We want the strain along [110] under uniaxial stress that brings the mean nearest-neighbour distance of La2MgGe2 (P4/mbm) to 2.839 Å, allowing 0.001 Å either way. Calculations with PBEsol in Quantum ESPRESSO 7.5 settle this. The settings we can compute are limited to -3, -2, -1 and 0 %.

The first run, at 0 %, gives 2.855 Å. With the value too high at this point, the physics helps: stretching a crystal usually moves its atoms apart. Following that, the next setting is -1 %, which gave 2.846 Å. Drawing a straight line through the last two results puts the target at about -1.8 %. We run at -2 %, the closest setting available, and get 2.839 Å. This is close enough to the target of 2.839 Å, and the search ends after three runs.